This part looks for a crystal among 9 crystals with the zinc-blende structure whose maximum zone-centre phonon frequency without LO shift is 498.9 cm⁻¹, with a tolerance of 20.0 cm⁻¹. Candidates are calculated one after the other with SCAN, using VASP. The following table shows the mean nearest-neighbour distance of the candidates, which is known from earlier calculations.

| candidate | mean nearest-neighbour distance (Å) |
|---|---|
| HgTe | 2.810 |
| BeSe | 2.232 |
| CdS | 2.537 |
| BeTe | 2.442 |
| InSb | 2.826 |
| InP | 2.549 |
| BeO | 1.642 |
| BeS | 2.104 |
| AlP | 2.367 |

Earlier results for crystals with the zinc-blende structure show that those with a larger mean nearest-neighbour distance mostly have a lower value of the maximum zone-centre phonon frequency without LO shift. This was used to guide the choice of candidates.

1. The search starts with InP, which gives 295.2 cm⁻¹.
2. The result lies below the target, so BeSe is tried next, as its mean nearest-neighbour distance is smaller (2.232 Å). It gives 502.6 cm⁻¹.

With this value inside the tolerance, this crystal is the one that was looked for.